Goal: among 13 crystals that contain tin, find one with a minimum direct gap of 1.56 eV within 0.05 eV. Each candidate is calculated in turn with r2SCAN using the unnamed plane-wave code. All crystal structures had been relaxed with r2SCAN+rVV10 before these calculations.

For guidance, the known mean atomic mass of each candidate appears in the following table.

```
candidate         mean atomic mass (u)
SnPS3 (Pc)                       49.17
PtSnS4 (C2/m)                    73.67
GeSn3O4 (P4mm)                   61.59
HfGeSn2O8 (Pmm2)                 51.38
SnTe (Pnma)                     123.16
Ge2Sn2Se3S (Pm)                  81.46
SnS (Cmcm)                       75.38
MgSn3O4 (P4mm)                   55.55
PtSn2Se3S3 (Cm)                  85.07
CaZnSn2O4 (P4mm)                 50.86
ZnSn3O4 (P4mm)                   60.69
MgZnSn2O4 (P4mm)                 48.89
Ge3Sn5O8 (Imm2)                  58.71
```

The choice is guided by earlier results for crystals that contain tin: where the mean atomic mass is higher, the minimum direct gap is mostly smaller.

For SnPS3, the first candidate, the minimum direct gap is 2.31 eV.

That is too high, so a crystal with a higher mean atomic mass is next: Ge2Sn2Se3S, whose mean atomic mass is 81.46 u. It gives 1.20 eV.

Linear estimate: a mean atomic mass near 70.99 u. The closest remaining candidate is PtSnS4 at 73.67 u, which yields 1.57 eV.

The search ends here, after three runs: this crystal meets the target, 1.56 eV.